How I found the share of Co replaced by Ni for a chosen lattice parameter a in AlCo (CsCl type)

The question is at which share of Co replaced by Ni the lattice parameter a of AlCo (CsCl type) reaches 2.8559 Å, within 0.0020 Å. I answered it with PET-OMat-S calculations in UPET. For this I'm restricted to runs at 0, 25, 50, 75 and 100 %.

I started at 100 % and got 2.8858 Å. With the first run placed at one end of the range of settings and its result too high, all remaining candidates lie on a single side. Among them, 50 % comes next, and it gives 2.8720 Å.

The last step helped but wasn't enough, so I went further to 0 %, which comes out at 2.8512 Å. Since 0 % and 50 % bracket the target, the next run was at 25 %, between the two. That gives 2.8621 Å. The target of 2.8559 Å lies between the results for 0 % and 25 %, which are neighbouring settings, but neither result is within the tolerance. The closer one is 0 %, with 2.8512 Å. A straight line between the two results reaches the target at about 11 %.